On the pressure needed for a given density in LaLuAl2O6 (P-3m1)

Which pressure gives LaLuAl2O6 (P-3m1) a density of 6.81 g/cm³, within 0.03 g/cm³, is determined here by calculations with HSE06 in VASP. Runs could be performed at 0, 5, 10, 15 and 20 GPa and at no other settings.

The search begins at 10 GPa, which gives 6.55 g/cm³. Here the value was too low, and pressure raises the density. The next setting chosen on that basis was 15 GPa, giving 6.69 g/cm³. A straight line through the last two runs reaches the target at about 19.3 GPa. The nearest available setting is 20 GPa, which gives 6.83 g/cm³. Since this is within the tolerance of the target value, the search was complete after three runs.